At which biaxial strain in the (001) plane does the density of SrHfO3 (I4/mcm) reach 7.347 g/cm³, within 0.020 g/cm³? This is determined here through PET-OMat-S calculations in UPET. Results can be obtained at 0, +1.5, +3 and +4.5 %. Intermediate or additional settings are not available.

The run at +4.5 % returns 7.010 g/cm³.

At this stage the result is too low. It is known that stretching a crystal usually lowers its density. The search therefore moves to +3 %, where the value is 7.174 g/cm³.

On a linear estimate from the last two runs, about +1.4 % is required. The run at +1.5 %, closest to this, gives 7.340 g/cm³.

The value is sufficiently close to the target of 7.347 g/cm³, and the search is complete after three runs.

The table below lists all runs described above, in the order in which they were carried out.

| strain (%) | density (g/cm³) |
|---|---|
| 4.5 | 7.010 |
| 3 | 7.174 |
| 1.5 | 7.340 |